The aim is to find the share of Si replaced by As at which NiPt3Si4 (Pm) has a lattice parameter c of 5.938 Å (tolerance 0.002 Å). Calculations were run with r2SCAN in VASP. The available settings are limited to 0, 6.25, 12.5 and 25 %.

Run 1 is at 25 % and gives 5.948 Å. The first run used a setting at one end of the available range, and its value was too high. Only settings on one side therefore remain, and the next is 6.25 %, which gives 5.923 Å. Drawing a straight line through the last two results puts the target near 17.5 %. At 12.5 %, the nearest setting available, the value is 5.937 Å. This is within the tolerance of the target, so the search ends here.